**Tuning the density of SiGe6Sn (P3m1) by strain along [0001] under uniaxial stress**

The question is at which strain along [0001] under uniaxial stress the density of SiGe6Sn (P3m1) reaches 4.866 g/cm³, within 0.006 g/cm³. Calculations with GFN1-xTB in tblite answer it. Runs are available only at -1.5, 0, +1.5 and +3 %.

Run one is at 0 % and gives 4.846 g/cm³. The last result was too low. The next setting was chosen on the side indicated by a known effect. That effect is that stretching a crystal usually lowers its density. With -1.5 %, the value is 4.878 g/cm³. No setting meets the target of 4.866 g/cm³. The two neighbouring settings -1.5 % and 0 % give results on either side of it. Both miss the tolerance. The best available setting is -1.5 %, which gives 4.878 g/cm³. Linear interpolation puts the target near -0.9 %.